Which of 13 crystals of space group Pm reaches a minimum optical phonon frequency of 55.0 cm⁻¹, within 3.0 cm⁻¹? Each candidate is calculated in turn with PET-OMat-S in UPET 0.3.1. The following table gives, for each candidate, the bulk modulus obtained in earlier calculations.

| candidate | bulk modulus (GPa) |
|---|---|
| Co3Ni5Si3Ge | 195.2 |
| HfTi3Si3Ge | 142.0 |
| TiNiIr2Si4 | 136.9 |
| SiGeSnN4 | 145.4 |
| CoPt2IrSi4 | 190.3 |
| Zn3Ga2Pt3 | 122.4 |
| FeCo2NiB4 | 282.1 |
| Zn3Ni3Ge2 | 120.3 |
| Mn3NiSb3As5 | 117.4 |
| AlGa2BiP4 | 51.5 |
| Al2GaSb2As | 51.4 |
| Ni5Pt2IrSi8 | 172.4 |
| Ni3PdGe4 | 129.2 |

For crystals of space group Pm, earlier results show that a higher bulk modulus mostly goes with a higher minimum optical phonon frequency, and this guides the choice.

1. The search starts with SiGeSnN4, which gives 79.5 cm⁻¹.
2. Since the result lies above the target, the next candidate should have a lower bulk modulus. The choice is Mn3NiSb3As5 (117.4 GPa), giving 54.9 cm⁻¹.

This is the crystal in question, and no further candidates need be examined.